## Crystals of space group Pmm2 selected by their Young's modulus

Using PET-OMat-S in UPET 0.3.1, we calculate the Young's modulus of 10 crystals of space group Pmm2 one at a time until one reaches 152.3 GPa, within 4.0 GPa.

The volume per atom of every candidate is already known from earlier calculations and is collected below.

| candidate | volume per atom (Å³) |
|---|---|
| In3Cu2Au2Sn | 20.26 |
| CaLaSn5Pb | 28.10 |
| AlGa5As3P3 | 22.25 |
| Hf2Ti3W3Si8 | 15.70 |
| Ti2NbAl3Co2 | 14.63 |
| CoNiCu2 | 11.28 |
| Al6Co2CuPt3 | 13.54 |
| Al3Ga3Sb4As2 | 27.91 |
| NiCuSnBi | 19.48 |
| Ga4In4Sb5As3 | 30.66 |

Earlier results give a useful pointer here: among crystals of space group Pmm2, those with a larger volume per atom tend, in most cases, to have a lower Young's modulus. We begin with Hf2Ti3W3Si8, for which the calculation gives 136.5 GPa. Being below the target, this result leads us to Ti2NbAl3Co2, which has a smaller volume per atom of 14.63 Å³. The calculation returns 149.7 GPa. The search thus ends with this crystal, which matches the target of 152.3 GPa within the tolerance. In total it took two runs.